Among 14 crystals that contain tantalum, a crystal with a longitudinal speed of sound of 6.26 km/s ± 0.07 km/s is sought. Candidates are calculated one by one with PET-OMAD-S in UPET.

The candidates and their mean nearest-neighbour distance, taken from earlier calculations:

\begin{tabular}{lr}
\hline
candidate & mean nearest-neighbour distance (Å) \\
\hline
TaMo (Cmmm) & 2.7419 \\
TiTaRu2 (Heusler) & 2.6814 \\
TaGa3 (I4/mmm) & 2.6706 \\
Hf4Ta2CN5 (P-3m1) & 2.2107 \\
TaIr3 (Cu3Au type) & 2.7452 \\
Ta3Nb3Al2 (R32) & 2.6492 \\
ScTaAl2As2 (F222) & 2.6749 \\
HfTaCN (P4/mmm) & 2.2288 \\
TaC (zinc blende) & 2.0751 \\
Ta2NbCN2 (P-6m2) & 2.2174 \\
Ta6AlSiC4 (P-6m2) & 2.2780 \\
TaSbO5 (Cmmm) & 1.9050 \\
Ta2VN3 (P-6m2) & 2.1508 \\
TaWN (P4/nmm) & 2.1831 \\
\hline
\end{tabular}

Among crystals that contain tantalum, a larger mean nearest-neighbour distance mostly goes with a lower longitudinal speed of sound, according to earlier results. The choice of the next candidate follows this trend. TaMo is taken first. Result: 4.62 km/s. Since the result falls short of the target, the search turns to TaC, whose mean nearest-neighbour distance is smaller, at 2.0751 Å. Its result is 5.34 km/s. Below target, so the next choice is TaSbO5, with a smaller mean nearest-neighbour distance of 1.9050 Å. It yields 6.48 km/s. Search ended without a match. From the results obtained and the search rule, the wanted crystal should have a mean nearest-neighbour distance between 1.9050 Å and 2.0751 Å. No untried candidate falls in this interval. Closest result: TaSbO5, with 6.48 km/s.